# Screening crystals that contain boron by minimum direct gap

Among 10 crystals that contain boron, I search for a minimum direct gap of 3.63 eV within 0.10 eV, using TPSS in VASP 6.6.1 for one candidate after another. Before these calculations, the structures were relaxed with rev-vdW-DF2.

The table gives the known mean atomic mass of each candidate.

| candidate | mean atomic mass (u) |
|---|---|
| BN (R3m) | 12 |
| ScB2N3 (Cmcm) | 18 |
| AlB4PN4 (Cm) | 16 |
| AlB5N6 (Amm2) | 14 |
| B6AsN5 (R32) | 17 |
| AlB2N3 (Cmcm) | 15 |
| InB2N3 (Cmcm) | 30 |
| BN (P6_3/mmc) | 12 |
| Al3B3PN5 (P3m1) | 18 |
| B6PN5 (R32) | 14 |

In earlier results for crystals that contain boron, the minimum direct gap mostly falls as the mean atomic mass rises, so a higher mean atomic mass points to a smaller minimum direct gap. I picked candidates on that basis.

My first calculation is for AlB2N3 and gives 2.61 eV. The last result falls short, so I turn to BN (P6_3/mmc), whose mean atomic mass of 12 u is lower. This gives 3.67 eV. This is the crystal I was looking for.